Searching crystals that contain oxygen for a target density

Among 12 crystals that contain oxygen, one with a density of 4.552 g/cm³, within 0.200 g/cm³, is sought. Candidates are calculated one at a time with SCAN in VASP 6.6.1.

Already available for each candidate is its mean atomic mass, as follows.

```
candidate    structure  mean atomic mass (u)
NaLiO         P6_3/mmc                 15.31
SrHf2CdO6        Fm-3m                 65.30
CaPtB2O6           R-3                 35.28
SrTiO3            P4mm                 36.70
HfAl2PbO6       P4/mmm                 53.56
NaInO2        P6_3/mmc                 42.45
SnO        zinc blende                 67.35
Hf2WMoO10           Pm                 56.91
SiO2               R32                 20.03
MgAs2O6        P-42_1m                 30.02
LiNbO3             R3c                 29.57
Ba2HfTiO6        Fm-3m                 59.70
```

The choice rests on earlier results for crystals that contain oxygen, in which a higher mean atomic mass mostly comes with a higher density. Calculated first, SiO2 gives a density of 2.092 g/cm³. That lies below the target. Choosing a higher mean atomic mass leads to NaInO2, at 42.45 u, which gives 4.644 g/cm³. This crystal meets the target within the tolerance, which ends the search.